We want the biaxial strain in the (010) plane at which the mean nearest-neighbour distance of ScNbO4 (Cmmm) reaches 1.9731 Å, within 0.0030 Å, and we find it with PBE calculations in GPAW 26.7.0. We can only run calculations at -2.4, -1.2, 0, +1.2 and +2.4 %, so those are the settings we have to work with.

Our first try is at 0 %, and it comes out at 2.0042 Å.

Right now we are too high. Here the physics helps: stretching a crystal usually moves its atoms apart. That points us to -2.4 %, which gives 1.9720 Å.

That falls inside the tolerance around the target, and we are done after two runs.

If we interpolate between the runs, we hit exactly 1.9731 Å at about -2.32 %.